## Search for a specified mean nearest-neighbour distance among crystals of space group P1 that contain carbon

Which of 12 crystals of space group P1 that contain carbon has a mean nearest-neighbour distance of 2.01 Å, to within 0.03 Å? To answer this, the mean nearest-neighbour distance is calculated for individual candidates in turn, using MACE-MPA-0 in MACE 0.3.16.

Each candidate is listed below together with its known mean atomic mass.

| candidate | mean atomic mass (u) |
|---|---|
| Si3GeC2S2O2 | 27.7 |
| Ta4Nb2C2N | 105.3 |
| Si3CO8 | 18.7 |
| Al5Ga3C2O8 | 27.6 |
| Si22SnC | 31.2 |
| GeCO4 | 24.8 |
| Si6GeSnC4 | 34.0 |
| SiGe3C2S2O2 | 36.6 |
| SiGeC2O8 | 21.1 |
| Si14Ge4SnC | 40.7 |
| Ta5NbC2N | 115.1 |
| SiGe2CN4O2 | 27.3 |

The selection relies on a trend seen in earlier results for crystals of space group P1 that contain carbon: those with a higher mean atomic mass mostly have a larger mean nearest-neighbour distance.

The search begins with Ta4Nb2C2N. Its mean nearest-neighbour distance is calculated as 2.17 Å.

The result lies above the target, so Si14Ge4SnC is taken next because of its lower mean atomic mass of 40.7 u. It gives 2.27 Å.

Against the expected tendency, Si14Ge4SnC gives a result further from the target. The mean atomic mass evidently does not determine the outcome on its own, and the search proceeds. With the result too high, a candidate with a lower mean atomic mass is selected, namely SiGeC2O8 at 21.1 u. It yields 1.47 Å.

A straight line through the last two results puts the target at a mean atomic mass of about 34.3 u. Of the remaining candidates, Si6GeSnC4 comes nearest (34.0 u), and it gives 2.02 Å.

This crystal matches the target of 2.01 Å within the tolerance. The search ends after four runs.